**Screening crystals of three elements for a target minimum direct gap**

This page tracks a search through 10 crystals of three elements for a minimum direct gap of 6.0 eV within 0.2 eV, with each candidate calculated separately in GPAW 26.7.0 at the HSE06@PBE level. These calculations start from structures that had already been relaxed with PBEsol.

The following table lists the mean atomic mass of all candidates, which is already available.

```
candidate  structure  mean atomic mass (u)
TaNbN2          Imm2                  75.5
TaAlO4      I4_1/amd                  45.3
CdSeO3          Pnma                  47.9
TaInO4          P2/c                  60.0
Zr3Hf2O10       C2/m                  52.7
InAlSb2        F-43m                  96.3
GePbO2        Cmc2_1                  78.0
La2SO6          C2/c                  45.1
ZrHf2N4          R3m                  72.0
Al5GaSb6        P31m                  77.9
```

Among crystals of three elements, a higher mean atomic mass has mostly gone together with a smaller minimum direct gap in earlier results. We use this to choose the next candidate.

For TaInO4, the first candidate, the calculation yields 5.7 eV. Because the result is too low, we choose Zr3Hf2O10 next, whose mean atomic mass of 52.7 u is lower. Its value is 5.6 eV. For Zr3Hf2O10 the result went away from the target despite its mean atomic mass, a reminder that the rule of thumb is only rough. The search continues. Because the result is too low, we choose CdSeO3 next, whose mean atomic mass of 47.9 u is lower. Its value is 4.7 eV. The result for CdSeO3 moved away from the target, against the rule of thumb, so the mean atomic mass is clearly not all that counts. The search continues. Because the result is too low, we choose La2SO6 next, whose mean atomic mass of 45.1 u is lower. Its value is 7.9 eV. Because the result is too high, we choose TaAlO4 next, whose mean atomic mass of 45.3 u is higher. Its value is 6.0 eV. This is the crystal we were looking for, so the search ends here, after five runs.